The target is an electron affinity of 4.700 eV within 0.040 eV. Candidates are 10 films that contain arsenic, calculated successively with LDA in SIESTA. All crystal structures had been relaxed with PBEsol prior to these calculations.

Previously calculated band gaps of the candidates are given below.

| candidate | crystal structure | film | band gap (eV) |
|---|---|---|---|
| GaAlAs2(11-20) | R3m | 4.0 Å | 1.7 |
| AlGaAsN(11-20) | P3m1 | 7.0 Å | 1.0 |
| In3Sb2As(11-20) | P3m1 | 6.8 Å | 0.3 |
| Al3Ga2As3P2(010) | Cm | 7.9 Å | 1.1 |
| Al2InAsN2(11-20) | P3m1 | 3.5 Å | 1.8 |
| Al2AsP(11-20) | R3m | 5.9 Å | 0.2 |
| Ge15As2N18(0001) | – | 8 Å, As at the surface | 0.8 |
| AlGa4As3P2(100) | I-4m2 | 7.9 Å | 1.0 |
| Ga3AsN2(100) | Imm2 | 5.1 Å | 0.9 |
| In2AsP(11-20) | R3m | 6.3 Å | 0.5 |

Among films that contain arsenic, a larger band gap has mostly gone with a smaller electron affinity in earlier results, and this guides the search. AlGa4As3P2(100) is tried first, with an electron affinity of 4.265 eV. Too low. A smaller band gap is needed, so In2AsP(11-20) (band gap 0.5 eV) is calculated, giving 4.695 eV. This crystal meets the target of 4.700 eV, ending the search after two runs.